Finding the right elastic constant C12 among crystals of space group P3m1 that contain carbon

The goal was to find, among 9 crystals of space group P3m1 that contain carbon, a crystal with an elastic constant C12 of 80.13 GPa, give or take 6.00 GPa. Candidates were calculated one by one with PET-OMat-S in UPET.

Previous calculations supplied the starting point, namely the volume per atom of each candidate, listed here.

```json
[
  {"candidate": "VInSnC", "volume per atom (Å³)": 20.250},
  {"candidate": "AlWCN", "volume per atom (Å³)": 11.937},
  {"candidate": "VGaGeC", "volume per atom (Å³)": 15.543},
  {"candidate": "Hf2VCN2", "volume per atom (Å³)": 10.999},
  {"candidate": "TaVC2", "volume per atom (Å³)": 12.588},
  {"candidate": "TiWC2", "volume per atom (Å³)": 11.840},
  {"candidate": "HfMo2CN2", "volume per atom (Å³)": 10.834},
  {"candidate": "VSnBC", "volume per atom (Å³)": 13.217},
  {"candidate": "Si6Ge7Sn2C", "volume per atom (Å³)": 22.175}
]
```

Among crystals of space group P3m1 that contain carbon, a larger volume per atom had mostly gone together with a lower elastic constant C12 in earlier results. The search made use of this.

The first candidate was VSnBC, with an elastic constant C12 of 115.27 GPa. With the result too high, the next pick was VGaGeC, whose volume per atom was larger at 15.543 Å³. It gave 80.47 GPa. The match was close enough to 80.13 GPa, and the search among the crystals ended with this one.